Among 13 single layers, one with an effective hole mass of 0.204 mₑ is sought. The tolerance is 0.020 mₑ. Candidates are calculated one after another with r2SCAN in VASP 6.6.1. The crystal structures had been relaxed with PBE+D3(BJ) before these calculations. The minimum direct gap of each candidate is known from earlier calculations. The table lists these values.

| candidate | minimum direct gap (eV) |
|---|---|
| HfSn2S6 | 1.9 |
| WMoSeS3 | 1.9 |
| WS2 | 2.0 |
| SnSeS | 1.7 |
| Mo2SeS3 | 1.8 |
| WSeS | 1.9 |
| ZrSe2 | 1.4 |
| MoSe2 | 1.7 |
| Sb2Te3 | 1.0 |
| SnSe2 | 1.4 |
| MoS2 | 1.9 |
| WMoSe4 | 1.6 |
| GaB3AsN3 | 1.0 |

The choice of candidates is guided by earlier results. For single layers, those with a larger minimum direct gap mostly have a larger effective hole mass.

Candidate 1 is WMoSeS3, with an effective hole mass of 0.514 mₑ.

The result is too high. So the search turns to a smaller minimum direct gap. The choice is Sb2Te3, at 1.0 eV. Its result is 0.209 mₑ.

The tolerance is met. The search ends after two runs.